For KSrCO3F (P-6m2), the biaxial strain in the (11-20) plane giving a band gap of 6.445 eV within 0.009 eV is searched for, using PBE0@PBE as implemented in GPAW. The crystal structures had previously been relaxed with PBE. The settings considered here are restricted to 0, +1, +2 and +3 %.

Starting at 0 %, the calculation gives 6.615 eV. Since the result at the outermost setting already exceeded the target, only settings on one side were left. The calculation was then repeated with +2 %, which gave 6.503 eV.

A linear estimate from the last two runs places the target near +3.0 %. The closest setting available is +3 %, and it yields 6.440 eV. The result is therefore sufficiently close to the target of 6.445 eV, and no further runs were needed.